For In3Au2Pd2Sn (Amm2), the strain along [001] under uniaxial stress was sought at which the density equals 11.717 g/cm³, within 0.006 g/cm³. The answer was obtained from LDA calculations in VASP. The answer has to be looked for among -1.2, 0, +1.2 and +2.4 %, since runs are possible at these settings only.

A first run was made at 0 % and gave 11.753 g/cm³. It is known that stretching a crystal usually lowers its density. With the current value too high, the search was therefore moved to +2.4 %, where 11.699 g/cm³ was found. The last two runs, joined by a straight line, reach the target at about +1.6 %. The run at +1.2 %, the nearest available setting, gave 11.728 g/cm³. The target of 11.717 g/cm³ could not be met within the tolerance. It falls between the results for +1.2 % and +2.4 %, two neighbouring settings, and of these +1.2 % is closer, with 11.728 g/cm³. Interpolating linearly between the two results places the target at about +1.7 %.